# Finding the biaxial strain in the (100) plane that gives TeO2 (P2_12_12_1) a wanted density

The question is which biaxial strain in the (100) plane gives TeO2 (P2_12_12_1) a density of 5.260 g/cm³, to within 0.010 g/cm³, and it is answered by PBE calculations in VASP. Here the available settings are -1, 0, +1 and +2 %, and results exist for no others.

We begin at +2 % and obtain 5.062 g/cm³. The result up to now is too low. It is known that stretching a crystal usually lowers its density, so the setting should be changed in that sense, and we therefore try 0 %, obtaining 5.253 g/cm³. That is close enough to the target, and the search is complete after two runs.